Using VASP 6.6.1 with r2SCAN, runs for Mg3Zn5O8 (Pm) at different values of share of Mg replaced by Cd are made until the lattice parameter b comes within 0.01 Å of 3.33 Å. We can run at 0, 33.3, 66.7 and 100 %, with nothing in between.

The search starts at 0 %, which gives 3.23 Å. With the starting run at the edge of the range and its value too low, all remaining candidates lie on one side. Result for 66.7 %: 3.29 Å. The value moved toward the target without reaching it. A run further along, at 100 %, returns 3.33 Å. This meets the tolerance. Search finished.